## Selection by band gap within crystals that contain cadmium

Among 12 crystals that contain cadmium, a crystal is sought whose band gap lies within 0.08 eV of 3.71 eV. The band gap is obtained candidate by candidate from r2SCAN calculations in VASP.

The candidates and their formation energies, as known from earlier calculations, are summarised below.

```
candidate	formation energy (eV/atom)
Zn3Cd2Se2S3 (R3m)	-0.843
TiCd2SiO6 (Fm-3m)	-2.291
Cd2HgTe2Se (I-4m2)	-0.487
Mg3Zn3Cd2Te8 (Cmm2)	-0.739
Mg2Zn5CdO8 (P1)	-1.906
Cd6Te3Se2S (C2/m)	-0.498
Cd4TeSeS2 (I-4m2)	-0.572
MgHfCdGeO6 (R3)	-2.570
Mg2CdH6 (Fm-3m)	0.393
Cd3HgTe3S (Pm)	-0.471
ZnCd4HgTe3Se3 (Cm)	-0.560
Mg2Zn2CdO5 (Imm2)	-2.050
```

For crystals that contain cadmium, a higher formation energy has mostly been accompanied by a smaller band gap in earlier results. This relation is used to direct the search.

1. The first candidate is Mg2CdH6, whose band gap comes out as 0.00 eV.
2. Because the result is too low, a candidate with a lower formation energy followed, namely TiCd2SiO6 with −2.291 eV/atom. The calculated value is 1.10 eV.
3. As the value is too low, the search moved to a lower formation energy, taking MgHfCdGeO6 (−2.570 eV/atom). The outcome was 3.69 eV.

As this agrees with the target of 3.71 eV, the crystal in question is the one sought, found after three runs.